On the biaxial strain in the (001) plane required for a chosen volume per atom in AlNiCu2 (P2/m)

The aim is to find the biaxial strain in the (001) plane that brings the volume per atom of AlNiCu2 (P2/m) to 11.95 Å³ with a tolerance of 0.02 Å³. Calculations are carried out at the PET-OMat-S level in UPET 0.3.1. Runs are available exclusively at -1, -0.5, 0, +0.5 and +1 %, and no intermediate settings were examined.

The first calculation, at 0 %, gives 12.03 Å³. The present value is too high. Because stretching a crystal usually gives it more volume, the appropriate next setting is −1 %, and this yields 11.87 Å³. A straight line through the last two runs reaches the target at approximately −0.50 %. The nearest available setting, −0.5 %, gives 11.95 Å³. The target is reproduced within the tolerance, and the search terminates at this point.